Calculations at the PBEsol level with VASP were used to find the pressure for which the mean nearest-neighbour distance of SrTiN2 (P4/nmm) equals 1.9902 Å to within 0.0040 Å. The search is limited to the values 0, 5, 10, 15 and 20 GPa, at which calculations can be performed.

A value of 2.0682 Å resulted from the initial run at 0 GPa.

The value obtained so far was too high. Since pressure usually brings the atoms closer together, the search moved to 5 GPa, which gave 2.0427 Å.

From a straight line through the two most recent points, the target is expected at about 15.3 GPa. The run at 15 GPa, the nearest available setting, yielded 2.0035 Å.

A linear estimate from the previous two runs suggests 18.4 GPa. Accordingly, 20 GPa was chosen as the nearest available setting, yielding 1.9876 Å.

This result agrees with the target within the tolerance, so that no further runs were required.